### The band gap of GaIn3Se4 (single layer) as a function of the strain along the line at right angles to a shortest lattice vector under uniaxial stress

In this section I look for the strain along the line at right angles to a shortest lattice vector under uniaxial stress that brings the band gap of GaIn3Se4 (single layer) to 1.912 eV, within 0.020 eV, with calculations done in GPAW 26.7.0 at the HSE06@PBE level. These calculations start from crystal structures which had been relaxed with PBE beforehand. Only the settings 0, +1.2, +2.4 and +4.8 % were available for the runs.

A first run was made at 0 % and gave 2.102 eV.

Run one used an end setting and came out too high. That leaves settings on one side only. Next is +2.4 %, which gives 1.922 eV.

This is close enough to the target of 1.912 eV, so the search ended after two runs.